To see where the effective electron mass of Ge2SnN4 (Pm) comes to 0.35 mₑ within 0.01 mₑ, I varied the share of Ge replaced by Si and calculated each case with r2SCAN in the unnamed plane-wave code. I can't choose the setting freely. The runs can be done at 0, 25, 50, 75 and 100 % and at no other values.

I began with 0 %, which gave 0.20 mₑ. The value from my first run was too low, and that run had used the last setting available in that direction. That left one side only, so I tried 25 % and got 0.25 mₑ. Following a straight line through the last two results, I expected the target near 75 %. So I tried 75 %, the nearest setting, and got 0.35 mₑ. Close enough to the target, so I stopped here.